We look among 8 crystals that contain platinum for one with a density of 10.156 g/cm³, within 0.300 g/cm³. The density is calculated with PBEsol in GPAW, one candidate after another.

As a guide, the following table lists the known mean atomic mass of each candidate.

\begin{tabular}{lrr}
\hline
candidate & structure & mean atomic mass (u) \\
\hline
ZrHf3Pt4Ge4 & P-43m & 141.5 \\
LiPt & CsCl type & 101.0 \\
Ni3PtGe4 & P4/mmm & 82.7 \\
TiTaPtRu & Pmmm & 131.2 \\
CoPtSiGe & Pmn2\_1 & 88.7 \\
Nb2PtRu & P4/mmm & 120.5 \\
Pt4GePb & P-6m2 & 176.7 \\
AgAu2Pt & F-43m & 174.2 \\
\hline
\end{tabular}

To guide the choice, we rely on earlier results for crystals that contain platinum: in these, a higher mean atomic mass is mostly found together with a higher density.

We begin with Pt4GePb, whose density comes out at 17.701 g/cm³. Too high. Following the rule of thumb, we move to a lower mean atomic mass and calculate Ni3PtGe4 (82.7 u), which gives 10.290 g/cm³. Since the result falls within the tolerance, the search ends with this crystal.